**Searching films with (0001) faces for a chosen ionisation energy**

Which of 12 films with (0001) faces has an ionisation energy of 8.126 eV, within 0.200 eV? We calculate the ionisation energy for one candidate at a time with LDA in GPAW 26.7.0. The geometries come from an earlier relaxation with PBEsol. The band gap of every candidate is known from earlier calculations. The table lists them.

```
candidate,crystal structure,film,band gap (eV)
SiGe(0001),R-3m,"19.2 Å, H-capped",0.70
Y2O3(0001),P-3m1,5.8 Å,3.86
In2O3(0001),–,"10 Å, In at the surface",1.40
YIn3O6(0001),–,"10 Å, Y at the surface",1.83
Ge3N4(0001),P6_3/m,7.7 Å,0.81
Al2O3(0001),P3_121,8.3 Å,3.44
Ga2O3(0001),R-3c,6.7 Å,3.15
ScAl5O9(0001),–,"13 Å, Sc at the surface",1.97
Al5GaO9(0001),–,"13 Å, Ga at the surface",4.02
GeO2(0001),P3_121,5.7 Å,2.06
Si3N4(0001),P6_3/m,5.8 Å,2.33
Al5InO9(0001),–,"13 Å, In at the surface",2.03
```

A guide for films with (0001) faces: when the band gap is larger, the ionisation energy is mostly higher. Earlier results show this. GeO2(0001) is tried first. Its ionisation energy is 8.439 eV. This lies above the target. We move to a smaller band gap and pick YIn3O6(0001) (1.83 eV). It gives 4.161 eV. The last two results, joined by a straight line, point to a band gap of about 2.04 eV. Nearest among the remaining crystals is Al5InO9(0001), with 2.03 eV. Its result is 4.833 eV. No crystal was found. Judging by the results and the search rule, the wanted band gap lies between 2.03 eV and 2.06 eV. Every untried candidate falls outside this window. The nearest value came from GeO2(0001), with 8.439 eV.